### Films that contain oxygen: search by ionisation energy

This page follows a search among 13 films that contain oxygen for an ionisation energy of 5.079 eV, within 0.200 eV. Each candidate gets its own r2SCAN calculation in the unnamed code.

For each candidate, we already know the band gap from previous calculations. The table collects these values.

| candidate | crystal structure | film | band gap (eV) |
|---|---|---|---|
| LaNbO4(101) | I4_1/a | 4.9 Å | 4.9 |
| BaSrO2(11-20) | R-3m | 5.7 Å | 1.4 |
| NaAlO2(11-20) | R-3m | 8.6 Å | 3.8 |
| ThAgPO(100) | P4/nmm | 7.9 Å | 0.3 |
| GeO2(100) | rutile | 17.7 Å | 2.7 |
| MgVO3(010) | Cmcm | 15.2 Å | 1.5 |
| SnO2(110) | Pbcn | 7.3 Å | 2.0 |
| Zn2CuAs2O8(001) | P-1 | 18.8 Å | 1.6 |
| SiGeO4(010) | Cmmm | 6.1 Å | 3.3 |
| Li2NbBiO6(11-20) | R-3 | 5.3 Å | 1.7 |
| Mg2Zn3CdO6(10-10) | P31m | 14.9 Å | 1.9 |
| Ba3ZnN2O(110) | P4/mmm | 11.5 Å | 0.7 |
| TiO2(100) | Pbcn | 6.8 Å | 3.0 |

Among films that contain oxygen, a larger band gap mostly goes with a higher ionisation energy, according to earlier results. This guides which candidate we try. First comes GeO2(100), with a result of 8.706 eV. We need a lower result, so we take Ba3ZnN2O(110), with a smaller band gap of 0.7 eV. The calculation gives 2.353 eV. A straight line through the last two results puts the target at a band gap of about 1.6 eV. Of the crystals left, Zn2CuAs2O8(001) comes nearest, with 1.6 eV. It gives 7.634 eV. Fitting a straight line to the last two results gives about 1.2 eV for the band gap. The closest candidate left is BaSrO2(11-20) (1.4 eV), which yields 2.681 eV. Since the value is too low, we try MgVO3(010), which has a larger band gap (1.5 eV). It gives 5.216 eV. This crystal matches the target of 5.079 eV, and the search ends.